The search covers 14 crystals of two elements, with an effective hole mass of 0.45 mₑ, within 0.05 mₑ, as the aim. One candidate at a time is calculated with LDA in ABINIT.

The table below lists the band gap of every candidate, taken from earlier calculations.

| candidate | band gap (eV) |
|---|---|
| SiC7 (P-43m) | 2.660 |
| BaCl2 (fluorite) | 5.318 |
| BeO (wurtzite) | 8.043 |
| SrS (rock salt) | 2.140 |
| SnO2 (rutile) | 1.123 |
| AlP (zinc blende) | 1.420 |
| InP (zinc blende) | 0.595 |
| GeTe (R3m) | 0.380 |
| BN (R3m) | 3.982 |
| SiC (zinc blende) | 1.311 |
| PbTe (rock salt) | 0.576 |
| GaP (zinc blende) | 1.390 |
| GaS (P-6m2) | 1.370 |
| BaF2 (fluorite) | 6.712 |

Earlier results for crystals of two elements show that those with a larger band gap mostly have a larger effective hole mass. The choice of candidate follows this rule.

The search starts with AlP, which gives 0.35 mₑ. This result is too low, so a crystal with a larger band gap is taken next: SrS, with a band gap of 2.140 eV. It gives 0.48 mₑ. The result meets the target of 0.45 mₑ within the tolerance, so this is the crystal sought.